Finding the biaxial strain in the (001) plane at which the band gap of Li6AsClO5 (F-43m) is 4.51 eV, within 0.01 eV, took several rSCAN calculations in GPAW 26.7.0, which I describe below. The settings open to us are 0, +0.75, +1.5 and +2.25 %, and no other values can be run.

The first run, at 0 %, gave 4.59 eV. Since the starting run sat at the extreme end of the range and its result was already too high, the search could only move the other way. I tried +0.75 % next and got 4.56 eV.

From a linear estimate based on the last two runs, the target should lie near +2.00 %, so I went to the nearest available setting, +2.25 %, and got 4.47 eV. A linear estimate from the last two runs gives roughly +1.58 %, and since +1.5 % is the nearest available setting, I ran that and obtained 4.51 eV. Since this lies within the tolerance, the search was complete after four runs.